The question is which of 15 crystals of three elements has a shear modulus of 21.2 GPa, within 4.0 GPa. We calculate the shear modulus with PET-OMat-S in UPET, one candidate at a time.

The table below lists the mean nearest-neighbour distance for every candidate, taken from earlier calculations.

| candidate | mean nearest-neighbour distance (Å) |
|---|---|
| MnFe2Ge (Heusler) | 2.460 |
| Hf6Ga2W (P-62m) | 2.828 |
| Ni3Cu3Sb2 (Pmm2) | 2.610 |
| Si2Ge3Sn3 (Fmm2) | 2.540 |
| GePb4Te5 (R-3m) | 3.209 |
| In4SbP3 (P3m1) | 2.614 |
| ScInN2 (P4/mmm) | 2.303 |
| ZrVSi2 (Pmn2_1) | 2.515 |
| CoPt2Si6 (P-3m1) | 2.386 |
| Co5CuPt2 (P3m1) | 2.525 |
| Na3BSe3 (C2/c) | 2.401 |
| Ga5BiSb4 (Cm) | 2.698 |
| V6CoRh (Pm-3) | 2.400 |
| TiAl2Cu (Imm2) | 2.667 |
| SiSnC8 (P1) | 1.645 |

We can lean on what is known for crystals of three elements. There, those with a larger mean nearest-neighbour distance have mostly shown a lower shear modulus, and this guides the choice. We start with ScInN2, and its shear modulus comes out at 111.2 GPa. Too high. We go to a larger mean nearest-neighbour distance and take Hf6Ga2W, whose mean nearest-neighbour distance is 2.828 Å. That gives 37.8 GPa. Since that's too high, we look for a larger mean nearest-neighbour distance. For GePb4Te5 the mean nearest-neighbour distance is 3.209 Å, and the result is 19.9 GPa. This is close enough to the target of 21.2 GPa, so the search can stop with this crystal.